Which of 11 films with (100) faces has an ionisation energy of 4.67 eV, within 0.10 eV? Candidates are calculated one by one with LDA in GPAW 26.7.0. These calculations used structures already relaxed with HSE06.

Candidates and their band gap, from earlier calculations:

| candidate | crystal structure | film | band gap (eV) |
|---|---|---|---|
| Ba2SrS3(100) | Immm | 11.0 Å | 1.578 |
| Mg2SbN3(100) | Cmc2_1 | 15.4 Å | 1.602 |
| InAlN2(100) | Pna2_1 | 8.6 Å | 1.062 |
| Ba2HfSe4(100) | I4/mmm | 12.8 Å | 0.663 |
| Sn2Te5(100) | C2/m | 5.8 Å | 1.013 |
| BiVO4(100) | I4_1/amd | 7.3 Å | 3.006 |
| BeAg2SnS4(100) | I-4 | 14.1 Å | 1.299 |
| TeO2(100) | P2_12_12_1 | 10.7 Å | 2.732 |
| CdHgS2(100) | Pna2_1 | 7.2 Å | 1.083 |
| AgSbS(100) | Pnma | 12.3 Å | 0.322 |
| SrZnAsF(100) | P4/nmm | 8.1 Å | 0.894 |

Earlier results for films with (100) faces show that a larger band gap mostly goes with a higher ionisation energy. This guides the choice.

To begin, BeAg2SnS4(100) was calculated. It gives 5.52 eV. Too high. A crystal with a smaller band gap comes next: Ba2HfSe4(100), at 0.663 eV. It gives 4.65 eV. That matches 4.67 eV within the tolerance, so this is the crystal.